The lattice parameter c of CdSnS2 (P4mm) as a function of pressure

At what pressure does CdSnS2 (P4mm) attain a lattice parameter c of 3.6419 Å, to within 0.0100 Å? Calculations with rev-vdW-DF2 in VASP 6.6.1 are used to answer this. Calculations are available only at the following settings: 0, 0.5, 1 and 2 GPa.

Starting at 0 GPa, one obtains 3.8562 Å. So far the value is too high. It is known that pressure usually shortens the lattice parameters. The search therefore moves to 0.5 GPa, and the result is 3.7960 Å.

A linear estimate from the last two runs places the target near 1.78 GPa. The closest setting available is 2 GPa, which yields 3.6456 Å. The result lies within the tolerance, so the search is concluded.

The runs described above are listed below in the order in which they were carried out.

| pressure (GPa) | c (Å) |
|---|---|
| 0 | 3.8562 |
| 0.5 | 3.7960 |
| 2 | 3.6456 |